Using UPET with PET-MAD-S 1.6, we locate the biaxial strain in the (001) plane at which AlCuAgPt (Pmmm) reaches an in-plane stress of -4.1 GPa to within 0.4 GPa. The available settings are limited to -1.6, -0.8, +0.8 and +1.6 %.

At +1.6 %, the first calculation yields 3.2 GPa.
We know that more stretching needs more tensile stress. As the present value is too high, the search continues with -0.8 % and obtains -2.0 GPa.
A linear estimate from the last two runs places the target near -1.77 %. We run the closest available setting, -1.6 %, and obtain -4.1 GPa.
This value is within the tolerance, which ends the search.